**Finding the biaxial strain in the (010) plane that gives AlGaIn6S8 (Amm2) its desired volume per atom**

The aim here is to find the biaxial strain in the (010) plane at which AlGaIn6S8 (Amm2) attains a volume per atom of 27.06 Å³, to within 0.06 Å³. The answer comes from calculations with MACE-MPA-0, run in MACE. Within this study, a crystal can be computed at -2.4, -1.2, 0, +1.2 and +2.4 % only.

The first run, at +2.4 %, gives 27.59 Å³. It is well established that stretching a crystal usually gives it more volume. As the current result was too high, the setting +1.2 % was the sensible next choice, and it returned 27.24 Å³. The last step went the right way but not far enough, so the next run is at 0 %, further on. It gives 26.93 Å³. None of the available settings reproduces 27.06 Å³ within the tolerance. The two adjacent settings 0 % and +1.2 % give results on either side of it. The closest is 0 %, at 26.93 Å³, while a straight line drawn between the two results crosses the target at approximately +0.5 %.